# On finding a specified minimum direct gap among crystals of space group R3m

The question is which of 9 crystals of space group R3m has a minimum direct gap of 1.9 eV, within 0.1 eV. The minimum direct gap is calculated for one candidate at a time with LDA in PySCF. The geometries on which these values rest were obtained by relaxation with r2SCAN+D3(BJ).

Known values of the mean atomic mass for the candidates are as follows.

```
candidate,mean atomic mass (u)
WS2,82.7
InSbSe3,94.7
Bi2Sb2Te5Se,137.8
Sb2Te2Se,115.5
Sb2TeSeS,96.4
BiSbTe3,142.7
Bi2Te2Se,150.4
SiP,29.5
MoTeS,85.2
```

The selection relies on a trend found earlier for crystals of space group R3m: a higher mean atomic mass mostly accompanies a smaller minimum direct gap.

The first calculation, for InSbSe3, yields a minimum direct gap of 0.6 eV.

The value lies below the target. Choosing a lower mean atomic mass, the next candidate is WS2 at 82.7 u, giving 1.9 eV.

Since this crystal matches the target of 1.9 eV, the search concludes with it.